I search for the biaxial strain in the (001) plane that brings the in-plane stress of ZrHfO4 (Pc) to -6.51 GPa ± 0.70 GPa, calculating with PBEsol in VASP 6.6.1. I can run calculations only at the following settings: -1.6, -0.8, +0.8 and +1.6 %.

Starting at +1.6 %, I get 6.89 GPa.

So far the result is too high. Because more stretching needs more tensile stress, the next run used -0.8 %. It gives -3.34 GPa.

Fitting a straight line to the last two runs, I expect the target near -1.54 %. The run at -1.6 %, the nearest option, gives -6.55 GPa.

This meets the target within the tolerance, which ends the search after three runs.

I summarise all of these runs in the following table, in the order made.

| strain (%) | in-plane stress (GPa) |
|---|---|
| 1.6 | 6.89 |
| -0.8 | -3.34 |
| -1.6 | -6.55 |